Dependence of the minimum direct gap of Na4MgTe2Cl2 (I4/mmm) on strain along [110] under uniaxial stress

Calculations with PBE in the unnamed code are used to find the strain along [110] under uniaxial stress at which Na4MgTe2Cl2 (I4/mmm) has a minimum direct gap of 1.25 eV, within 0.01 eV. The available settings are limited to -2.25, -1.5, -0.75 and 0 %.

The initial calculation is performed at 0 % and yields 1.38 eV. -0.75 % was chosen next and gave 1.32 eV. It was selected because the first run, made at an extreme setting, gave a value that was too high, which leaves only the settings on one side. From a straight line through the two most recent results, the target is expected near -1.63 %. At -1.5 %, the closest available setting, 1.25 eV is obtained. The result is close enough to 1.25 eV, so the search is ended. In total, three runs were made.